Which of 12 crystals that contain manganese has a net spin moment per atom of 2.06 μB, within 0.06 μB? Candidates were calculated one after another with PBEsol in VASP. The crystal structures used here had previously been relaxed with PBE. Values of the density of states near the Fermi level from earlier calculations are available for all candidates and are collected in the table below.

```
candidate    structure  DOS within 0.2 eV of the Fermi level (states/eV per atom)
VMnB2O6            R-3                                                        0.5
Mn2BiSb          P-6m2                                                        0.5
La2Mn2N3Cl3      P-6m2                                                        0.2
Mn2AlBi         Pmn2_1                                                        1.1
Mn3Fe2Ni5       P4/mmm                                                        1.0
MnAlNiSn         F-43m                                                        0.7
Mn2AlP            P2_1                                                        0.6
MnFeCo2           Immm                                                        1.0
Mn3Ni3GeP2         P-6                                                        0.6
MnFe6Co         P4/mmm                                                        0.9
MnNiPI            P3m1                                                        0.5
Mn2SbAs          P-6m2                                                        0.6
```

The choice of the next candidate was based on earlier results for crystals that contain manganese, in which a higher density of states near the Fermi level mostly accompanies a larger net spin moment per atom.

The first candidate, Mn2SbAs, gives a net spin moment per atom of 1.48 μB. Next, MnFe6Co was chosen for its higher density of states near the Fermi level of 0.9 states/eV per atom, since the previous value was too low. It yields 2.06 μB. Accordingly, this is the crystal being sought, found after two runs.